## A search among crystals that contain germanium for a chosen density

The task is to find, among 13 crystals that contain germanium, one with a density of 7.86 g/cm³, within 0.20 g/cm³. Candidates are calculated one after another with r2SCAN in VASP. For all candidates, the mean atomic mass is known in advance:

```
candidate                 mean atomic mass (u)
HfTi3Si3Ge (Pm)                          59.87
Ge2SnS6 (C2)                             50.70
Ge7Pb (Amm2)                             89.45
ZrFe6Ge6 (P6/mmm)                        66.31
SiGe5P8 (Pm)                             45.64
Sr2Au3PdGe4 (I2_12_12_1)                116.31
CaAlGe (P-6m2)                           46.56
Ge5Sn2Pb (P3m1)                         100.97
HfSi2GeO8 (P3m1)                         36.27
Hf2TiGeO8 (P2)                           50.46
Zn2SiGeN4 (P2_1)                         35.94
Ti2SiGe (Pmn2_1)                         49.11
LuNi2Ge2 (I4/mmm)                        87.52
```

We can use a trend from earlier results for crystals that contain germanium: those with a higher mean atomic mass mostly show a higher density.

Ti2SiGe is the first candidate. Its result is 5.31 g/cm³.

The result is too low. Going to a higher mean atomic mass leads us to LuNi2Ge2 (mean atomic mass 87.52 u), with a result of 9.41 g/cm³.

A linear estimate from the last two results places the target near a mean atomic mass of 73.00 u. The nearest remaining candidate is ZrFe6Ge6 (66.31 u), which yields 7.90 g/cm³.

This crystal meets the target within the tolerance, and no further candidates need to be checked.